This entry records a search for the pressure at which Li2Se (antifluorite) attains a minimum direct gap of 3.7 eV to within 0.1 eV, using PBEsol in Quantum ESPRESSO. Calculations for this entry are available only at 0, 1.5, 3 and 6 GPa.

Starting at 0 GPa, the calculation gives 3.4 eV. The opening run sat at the end of the available range and fell short of the target. Only one direction is left to try, so 3 GPa follows, with a result of 3.7 eV. The result lies within the allowed deviation from the target, so the search ends after two runs.